Using PBE in GPAW, I calculate the band gap of one candidate at a time until one of 16 crystals that contain aluminium reaches 3.9 eV, within 0.2 eV. Before these calculations, I relaxed the crystal structures with PBEsol.

The mean atomic mass of each candidate is already known and is listed below.

```
candidate,structure,mean atomic mass (u)
AlAsO4,P3_121,27.7
AlCuO2,R-3m,30.6
Sc2AlGaCd2O8,Pm,38.5
Al6PN5,Cm,21.9
AlCo3,Cu3Au type,50.9
AlBN2,Pmc2_1,16.5
Al3Cu,C2/m,36.1
Al2Ga3InP6,Cm,47.0
AlGa2As2P,P3m1,57.9
AlHO2,Pmn2_1,15.0
BaAl4,I4/mmm,49.1
ZrHf5Al2N2,Cm,106.6
Al4Pt3Ir,R3,110.7
YAlO3,R-3c,32.8
AlInSb4N6,P3m1,59.4
Al6Sb2AsP3,Pm,47.8
```

Among crystals that contain aluminium, a higher mean atomic mass mostly goes with a smaller band gap, as earlier results show. This tells me which candidate to try.

The first candidate is Sc2AlGaCd2O8. Its band gap comes out as 2.1 eV. The value falls short of the target, so I move to AlHO2, whose mean atomic mass of 15.0 u is lower. The calculation gives 6.1 eV. If I draw a straight line through the last two results, the target falls at a mean atomic mass of about 27.9 u. The closest remaining candidate is AlAsO4, at 27.7 u, and it yields 4.0 eV. This candidate is the one I wanted, found after three runs.